Question: what biaxial strain in the (001) plane gives LiMnPO4 (Pnma) an in-plane stress of 3.842 GPa, within 0.400 GPa? Runs at several settings with PET-OMat-S in UPET answer it. The available settings are -2.4, -1.2, +1.2 and +2.4 %. Runs at other values are not possible.

We start at -2.4 % and obtain -4.476 GPa. So far the result is too low. From physics we know that more stretching needs more tensile stress. Following that, the next run is at +1.2 %, which gives 2.038 GPa. The linear estimate from the last two runs is about +2.2 %. The nearest setting that can be used is +2.4 %. It gives 3.934 GPa. This is within the tolerance, so the search stops here.